## Screening crystals that contain tin for a given band gap

Which of the 13 crystals that contain tin has a band gap of 1.263 eV, to within 0.100 eV? Calculations with PBE in CP2K answer this, taking one candidate at a time. Before the calculations reported here, each structure was relaxed using r2SCAN.

For every candidate the mean atomic mass is available in advance:

```
candidate   structure  mean atomic mass (u)
Si3Sn9O16        C222                    50
InCuSn2         P-6m2                   104
SnSiO4           P2_1                    35
Ge2SnO6          C222                    40
BaZr2SnO6        Cmcm                    53
WSnO5          Pmn2_1                    55
Ge2SnTe2Se       P3m1                   100
CeNiSn       P6_3/mmc                   106
WSn2           P6_222                   140
SnO2             Pccn                    50
MgGeSnO5         Amm2                    37
Ba3HfSn2S9       Cmmm                    74
SnO2           rutile                    50
```

The choice is guided by earlier results for crystals that contain tin, in which a higher mean atomic mass was mostly accompanied by a smaller band gap.

1. The first run, on InCuSn2, yields 0.000 eV.
2. Since the value lies below the target, Ba3HfSn2S9 is chosen for its lower mean atomic mass of 74 u. It yields 0.000 eV.
3. The result falls short of the target. The next candidate has a lower mean atomic mass: MgGeSnO5 (37 u), giving 2.033 eV.
4. The value is above the target, which calls for a higher mean atomic mass. WSnO5, at 55 u, gives 0.773 eV.
5. The value is below the target, which calls for a lower mean atomic mass. Ge2SnO6, at 40 u, gives 2.678 eV.
6. The result exceeds the target. The next candidate has a higher mean atomic mass: Si3Sn9O16 (50 u), giving 1.215 eV.

With this result the crystal matches the target of 1.263 eV within the tolerance, and the search stops.